Which of 11 crystals of three elements has a density of 3.332 g/cm³, within 0.400 g/cm³? Candidates are calculated one after another with AM05 in VASP.

Known values of mean atomic mass for all candidates are listed below.

```
candidate,mean atomic mass (u)
HfNb2N3 (P-3m1),68
Mg2SeS (P-4m2),40
TaNbN2 (Pmm2),75
SnBi2Te4 (I-4m2),150
ZrAlCd2 (Heusler),86
NaTaO3 (cubic perovskite),50
AlCuAu2 (I-4m2),121
Al5CoW2 (P4/mmm),70
ScCuS2 (I-42d),43
Ta6RhIr (Pm-3),173
KLaO2 (R-3m),53
```

Within crystals of three elements, earlier results link a higher mean atomic mass to a higher density in most cases, which guides the choice of candidates.

Starting with AlCuAu2 gives 13.539 g/cm³. With the result too high, Mg2SeS is chosen for its lower mean atomic mass of 40 u. It returns 2.704 g/cm³. Joining the two latest results by a straight line points to a mean atomic mass of roughly 45 u. ScCuS2, with 43 u, is nearest among those left and yields 3.506 g/cm³. That value meets the target of 3.332 g/cm³, so this crystal is the one looked for.